Which biaxial strain in the (111) plane gives ZrCu (CsCl type) a Fermi velocity of 2.88 ×10⁵ m/s, within 0.01 ×10⁵ m/s? This is determined with PBE in CP2K. The settings open to calculation are -1, 0, +1 and +2 %, and no others.

First run at +1 %: 2.92 ×10⁵ m/s. This is too high, and one run does not show which way to go. A second run at 0 % gives 2.97 ×10⁵ m/s. A straight line through the last two runs reaches the target at about +1.8 %. The nearest available setting, +2 %, gives 2.86 ×10⁵ m/s. The search ends without a match. The results for +1 % and +2 %, which are neighbours, bracket 2.88 ×10⁵ m/s, yet both fall outside the tolerance. The closest is +2 % at 2.86 ×10⁵ m/s, and linear interpolation puts the target near +1.7 %.